The task for Hf2BO (R-3m) is to find the share of B replaced by N that brings its density to 14.16 g/cm³, within 0.07 g/cm³, using PBEsol calculations in VASP. Available settings for the runs: 0, 25, 50, 75 and 100 %, and no others.

Run 1, at 0 %, comes out at 12.65 g/cm³. Undershoot on run one, taken at the limit of the settings. Moving inward to 50 %, the value is 13.35 g/cm³. Right direction, too short a step. Moving on to 75 % gives 13.73 g/cm³. Still short of the target, though the direction was right. Next is 100 %, with 14.12 g/cm³. Close enough to 14.16 g/cm³. Done after four runs.